**Adjusting the biaxial strain in the (0001) plane to obtain a given band gap in Sc2GaInO6 (R3)**

At which biaxial strain in the (0001) plane does the band gap of Sc2GaInO6 (R3) come to 3.192 eV, within 0.006 eV? I answered this with calculations using PBEsol in VASP 6.6.1. Only 0, +0.5, +1 and +1.5 % can be used as settings.

A first run at 0 % results in 3.230 eV. First run: an extreme setting, and the value is too high. There is nothing further out in that direction, so the search moves the other way. +0.5 % gives 3.193 eV. That is close enough to the target of 3.192 eV, and no further runs were needed.